Which of 9 crystals of two elements has a minimum direct gap of 1.8 eV, within 0.1 eV? The minimum direct gap is calculated for one candidate at a time with LDA in Elk 10.4.9. All structures were taken after a relaxation with HSE06+D3. The mean atomic mass of each candidate is already known and listed below.

| candidate | mean atomic mass (u) |
|---|---|
| GaSe (R3m) | 74.3 |
| SiS2 (CdI2 type) | 30.7 |
| SnSe2 (CdI2 type) | 92.2 |
| ZrSe2 (R-3m) | 83.1 |
| Sb2Te3 (P-3m1) | 125.3 |
| MoSe2 (P6_3/mmc) | 84.6 |
| ZrS2 (CdI2 type) | 51.8 |
| MoS2 (P6_3/mmc) | 53.4 |
| NiO2 (CdI2 type) | 30.2 |

Among crystals of two elements, a higher mean atomic mass has mostly gone with a smaller minimum direct gap in earlier results, and the search uses this.

We begin with ZrS2. Its minimum direct gap comes out as 1.6 eV.

The last value is too low. A lower mean atomic mass points to SiS2, at 30.7 u, which gives 1.9 eV.

This result lies within the tolerance, which identifies the crystal being searched for.